### Search over biaxial strain in the (0001) plane for a target mean nearest-neighbour distance of CaGaAgSb2 (P3m1)

The aim is to find the biaxial strain in the (0001) plane at which CaGaAgSb2 (P3m1) has a mean nearest-neighbour distance of 2.7891 Å to within 0.0009 Å. Each run is a PBEsol calculation in GPAW 26.7.0. Runs are restricted to -2, -1, 0, +1 and +2 %, with no intermediate settings possible.

The first run, at 0 %, gives 2.7958 Å. The current value is too high. It is known that stretching a crystal usually moves its atoms apart. Accordingly, -2 % comes next and yields 2.7885 Å.

With 2.7885 Å at -2 %, the target of 2.7891 Å is reached in two runs. Exactly 2.7891 Å would lie at about -1.84 %, interpolated between the runs.